Looking through crystals that contain barium for a wanted formation energy

Search over 9 crystals that contain barium for a formation energy of -2.06 eV/atom, to within 0.04 eV/atom. Calculations: revTPSS in VASP 6.6.1, one crystal at a time. From previous calculations, the volume per atom of each candidate is as follows.

```
candidate,structure,volume per atom (Å³)
BaZrAl2O6,I-42m,10.78
BaSrBrN,R3m,27.10
BaSrZnTeO6,F-43m,13.22
BaBiO3,C2/m,16.69
Ba2ZrSnO6,Fm-3m,14.63
Ba2ZnTeO6,Fm-3m,13.68
BaAl2SnO6,I-42m,10.98
BaSn2PbO6,Amm2,14.20
Ba2Ta2O7,Fd-3m,14.82
```

Within crystals that contain barium, earlier results suggest that a larger volume per atom mostly means a higher formation energy. Candidates picked with that in mind.

Began with BaSrBrN and got -1.33 eV/atom. That is above the target. Moved to a smaller volume per atom with BaBiO3, at 16.69 Å³. Result: -1.91 eV/atom. From a linear estimate the target should lie at a volume per atom of about 14.00 Å³. The nearest candidate still untried is BaSn2PbO6, at 14.20 Å³, which gives -1.86 eV/atom. The result for BaSn2PbO6 moved away from the target, against the rule of thumb, so volume per atom is not all that counts. Carrying on. Since the last result is too high, tried BaSrZnTeO6 (a smaller volume per atom, 13.22 Å³) and got -2.04 eV/atom. This is the crystal sought (target -2.06 eV/atom). Search stopped after four runs.